Searching crystals that contain palladium for a given shear modulus

Which of 13 crystals that contain palladium has a shear modulus of 45.29 GPa, within 1.00 GPa? To answer this, the candidates are calculated one at a time with PET-MAD-S 1.6 in UPET 0.3.1.

The table below lists the volume per atom of each candidate. These values come from earlier calculations.

```
candidate	volume per atom (Å³)
AgPd (P4/mmm)	16.1
SrPdP (P6_3/mmc)	21.9
Pd2SiSn (Pmn2_1)	17.1
CoPdSeO (R3m)	13.8
MgPd (R-3m)	16.3
PdSnS (Pca2_1)	19.6
CsKPdF6 (F-43m)	18.1
PdMoGe (P4/nmm)	15.7
Pd3PtSi3Ge (Pm)	15.2
PdPb4 (Ccce)	28.0
Y2PdPtBi2 (R3m)	24.9
AuPdPb8 (C222)	28.8
TlAuPd2 (Pm-3m)	17.6
```

Earlier work on crystals that contain palladium gives a rule. A larger volume per atom mostly means a lower shear modulus. The search follows this rule. The search begins with CsKPdF6, which gives 5.79 GPa. This falls short of the target. The next crystal, CoPdSeO, has a smaller volume per atom of 13.8 Å³. Its result is 45.83 GPa. This crystal fits. Two runs were made in all.